Crystals of space group P3m1 that contain germanium: selection by minimum direct gap

A search was made among 15 crystals of space group P3m1 that contain germanium for a minimum direct gap of 1.17 eV, within 0.10 eV, with each candidate calculated in turn using r2SCAN in GPAW.

Values of the volume per atom for each candidate were available from earlier calculations and are listed in the following table.

```
candidate  volume per atom (Å³)
Ti3SiGe4                   24.4
SiGe2C3                    11.7
Si5Ge11                    21.9
MgGeN2                     12.0
SrAlGeH                    19.5
Ge2SnC3                    13.6
GeC5                        7.7
Si5Ge7                     21.7
AlGeP                      21.4
Si3Ge5                     21.8
Si11Ge                     20.4
GeC                        12.0
Si5Ge3                     21.1
SiGe5                      22.4
Si3Ge2Sn                   23.3
```

Earlier work on crystals of space group P3m1 that contain germanium had shown a general tendency for a larger volume per atom to accompany a smaller minimum direct gap, and the search followed this tendency.

SrAlGeH was calculated first, and its minimum direct gap was found to be 1.56 eV.

As the value exceeded the target, the next candidate was Si5Ge7, whose volume per atom was larger at 21.7 Å³. The result was 0.56 eV.

A linear estimate based on the last two results gave a volume per atom of about 20.4 Å³. The candidate Si11Ge, with 20.4 Å³, was closest and resulted in 1.22 eV.

This crystal satisfied the requirement of 1.17 eV, and the search closed after three runs.